**Searching among crystals that contain potassium for a crystal with a target volume per atom**

The volume per atom is to be calculated with PBE+U in VASP, one crystal at a time, until one of 10 crystals that contain potassium is found with a value of 19.92 Å³, within 0.30 Å³.

Known values of the mean atomic mass for the candidates are as follows.

```
candidate,structure,mean atomic mass (u)
Cs2KMn2O4,Cmcm,53.20
KFeCoF6,P321,29.76
K2NaCoF6,I4/mmm,27.41
K3HoV2O8,P-3m1,36.58
K2Cr2In2O7,P-3m1,40.29
K4NiSbO5,Cm,37.89
K2ZnNiF6,P4/mmm,31.63
K3GdF6,P2_1/c,38.85
KSrCrO3,Cmce,37.79
Rb2KMnF6,I4/mmm,37.90
```

For crystals that contain potassium, earlier results suggest that the mean atomic mass and the volume per atom mostly rise together. Candidates with a higher mean atomic mass are therefore expected to have a larger volume per atom. Starting with KSrCrO3, the calculated volume per atom is 16.81 Å³. The result lies below the target, which points to a higher mean atomic mass. The next candidate is K2Cr2In2O7, with 40.29 u, and it gives 24.84 Å³. Joining the last two results by a straight line gives a mean atomic mass of roughly 38.76 u for the target. The nearest candidate left is K3GdF6 (38.85 u), and it gives 19.91 Å³. This crystal is the one that was looked for, so the search ends here.